The aim is to find the share of Zn replaced by Mg that gives ZnSe (wurtzite) a density of 4.78 g/cm³, to within 0.10 g/cm³. Runs with PBEsol in ABINIT 10.8.3 settle the question. Runs are available only at the following settings: 0, 25, 50, 75 and 100 %.

The first run, at 100 %, gives 3.27 g/cm³. A first run at the edge of the range gave too low a value. There is nothing further out to try, so the search moves inward to 50 %, which yields 4.24 g/cm³. Drawing a straight line through the last two results puts the target near 22 %. The closest setting on offer is 25 %, and it gives 4.78 g/cm³. The result lies within the tolerance, and the search is finished.